Among 10 germanium-doped crystals, we look for one whose substitution energy comes to 0.9 eV, with a tolerance of 0.1 eV. We compute the substitution energy candidate by candidate, using PET-OMat-S in UPET. Earlier calculations supply the distance to the site's neighbours for all candidates, and I list them here.

```
candidate   crystal structure                      defect  mean distance to neighbours (Å)
Zr2Si                  I4/mcm  Ge-doped, cell of 24 atoms                            2.821
CoNi3Si8                 Cmmm  Ge-doped, cell of 24 atoms                            2.582
Cu2ZnSnSe4              I-42m  Ge-doped, cell of 32 atoms                            2.477
TaGaCd2P4                Pmm2  Ge-doped, cell of 32 atoms                            2.632
BeSiN2                 Pna2_1  Ge-doped, cell of 32 atoms                            1.856
MgSiO3                   C2/c  Ge-doped, cell of 60 atoms                            1.778
C                     diamond  Ge-doped, cell of 54 atoms                            1.782
LiBi                   P4/mmm  Ge-doped, cell of 32 atoms                            3.146
Y2ScInN4                I-4m2  Ge-doped, cell of 32 atoms                            2.346
GaIn2P3                  P3m1  Ge-doped, cell of 24 atoms                            2.400
```

Earlier results show a trend for germanium-doped crystals. When their distance to the site's neighbours is larger, their substitution energy is mostly lower, so I let this guide the choice.

Our first calculation treats Ge-doped Cu2ZnSnSe4 and gives a substitution energy of 0.3 eV. With the result below the target, we turn to a smaller distance to the site's neighbours. The candidate Ge-doped Y2ScInN4 has a distance to the site's neighbours of 2.346 Å and gives 0.8 eV. The result falls within the tolerance, so this is the crystal the search is after.